Which of 11 crystals that contain chromium comes to an elastic constant C13 of 153.0 GPa, within 6.0 GPa, is found by calculating the candidates one after another with PET-OMat-S in UPET 0.3.1.

Here is the volume per atom for each candidate, as found in earlier calculations.

```
candidate  structure  volume per atom (Å³)
CrP2          P6/mmm                13.293
Sr2CrAgO4     P4/mmm                14.936
Ti2TaCrC2   P6_3/mmc                12.450
CrCoO3           R32                 9.427
Sr2ZrCrO6     P4/mmm                13.204
HfNbCrN3        P3m1                10.508
CrCuTe2        P-3m1                21.576
TaCr3CN3        P3m1                 9.065
HfTiCrN3        I4mm                10.229
CrW3CN3         P3m1                 9.907
Cr4N3         I4/mmm                 9.174
```

The choice of candidates is guided by what earlier results show for crystals that contain chromium: a larger volume per atom usually comes with a lower elastic constant C13.

We start with TaCr3CN3. Its elastic constant C13 is 198.1 GPa. The last result lies above the target, which calls for a larger volume per atom. The candidate HfNbCrN3, at 10.508 Å³, yields 151.6 GPa. This result is within the tolerance, and so this crystal is the answer to the search.